**The minimum optical phonon frequency across crystals that contain magnesium: a search for one value**

Among 13 crystals that contain magnesium, we look for one with a minimum optical phonon frequency of 37 cm⁻¹, within 4 cm⁻¹. We calculate candidates one by one with PET-MAD-S 1.6 in UPET.

The table lists the mean atomic mass of each candidate, which we already know.

```
candidate    structure  mean atomic mass (u)
Mg3Cd5SeS7         R3m                    59
Mg2Hg4Se3S3       P3m1                    99
MgAl2InSi2      Pmn2_1                    42
Mg4Sb2O9         P-3c1                    32
MgCdSn2O6           R3                    47
Mg5Cd3            Pmm2                    57
Mg3Cu5            C222                    49
BaSrMg4As4       P-3m1                    62
MgCd4Se5         I-4m2                    87
Mg3As2           P-3m1                    45
Mg2Zn2TeSe3         Cm                    68
Mg2Zn3Te4S          Cm                    79
MgCd4S5            I-4                    63
```

Among crystals that contain magnesium, a higher mean atomic mass mostly goes with a lower minimum optical phonon frequency, according to earlier results. This guides our next pick.

1. The first candidate is Mg2Zn2TeSe3. It gives 49 cm⁻¹.
2. Too high. A higher mean atomic mass should help, so we try Mg2Zn3Te4S (79 u) and get 43 cm⁻¹.
3. Joining the last two results with a straight line, we expect the target near a mean atomic mass of 90 u. The nearest candidate left is MgCd4Se5, with 87 u. It yields 36 cm⁻¹.

The result lies within the tolerance of the target, which makes this the crystal we seek.